The question is at which thickness of a film with (001) faces the mean nearest-neighbour distance of Mg (fcc) comes to 3.168 Å, within 0.003 Å. The runs use PBE in VASP 6.6.1. The available settings are 6.8, 11.3, 15.8 and 20.3 Å. No other setting can be run.

The search starts at 11.3 Å. The result is 3.147 Å.

Below the target. One point gives no direction. Second run at 20.3 Å: 3.179 Å.

Between 11.3 Å and 20.3 Å the value crosses the target. A run at 15.8 Å follows and gives 3.169 Å.

This lies within the tolerance. The search is complete after three runs.